Tuning the strain normal to the plane of GaInP2 (P-4m2) through the biaxial strain in the (001) plane

In this section I look for the biaxial strain in the (001) plane that brings the strain normal to the plane of GaInP2 (P-4m2) to -1.012 %, within 0.200 %, with calculations done in UPET at the PET-OMat-S level. Only the settings -2, -1, +1 and +2 % were available for the runs.

I started with a run at -1 %, which gives 0.935 %. Physics gives a clear hint here: a crystal that is stretched in a plane usually gets thinner across it. With the value too high, the next setting to try was +2 %, and it produced -1.941 %. A straight line through the last two runs reaches the target at about +1.0 %, so the next run was made at the nearest available setting, +1 %, which gives -0.980 %. This is close enough to the target of -1.012 %, so the search ended after three runs.